**SnPbBiP (R3m): adjusting pressure to reach a given Fermi velocity**

Target: a Fermi velocity of 6.203 ×10⁵ m/s for SnPbBiP (R3m), to within 0.050 ×10⁵ m/s, by varying the pressure. Calculations were done with PBE in CP2K 2026.2. Only 0, 1, 2, 3 and 4 GPa can be used as settings for the runs.

Starting at 0 GPa, we obtain 7.252 ×10⁵ m/s.

Starting from an extreme setting gave a value above the target. That leaves only the settings on one side, and 2 GPa comes next, at 6.875 ×10⁵ m/s.

That step went the right way but not far enough, so we moved on to 4 GPa, which gives 6.187 ×10⁵ m/s.

So 4 GPa is the answer, with 6.187 ×10⁵ m/s, found in three runs.

By interpolation, the value 6.203 ×10⁵ m/s itself lies at about 3.95 GPa.